For PbTe (rock salt), the question was at which pressure its mean nearest-neighbour distance would equal 3.2366 Å, within 0.0020 Å. It was answered with r2SCAN calculations run in GPAW. Only 0, 0.5, 1, 1.5 and 2 GPa were available as settings for the runs.

The search began at 0 GPa, which gave 3.2623 Å. The last value was too high. The next setting, 1 GPa, was taken from the side indicated by the fact that pressure usually brings the atoms closer together, and the run gave 3.2377 Å. Since this lay within the tolerance, the search was complete.